## Adjusting the volume per atom of SrPbAsI (Pmm2) by varying the pressure

We look for the pressure that brings the volume per atom of SrPbAsI (Pmm2) to 43.585 Å³ within 0.200 Å³, calculating with PBEsol in Quantum ESPRESSO 7.5. Calculations are available only at the following settings: 0, 0.5, 1, 1.5 and 2 GPa.

Starting at 1 GPa, the result is 42.548 Å³. So far the result is too low. It is known that pressure lowers the volume per atom. The search therefore continues with 0.5 GPa, and the calculation returns 43.522 Å³. This value satisfies the tolerance, so the protocol stops at this point.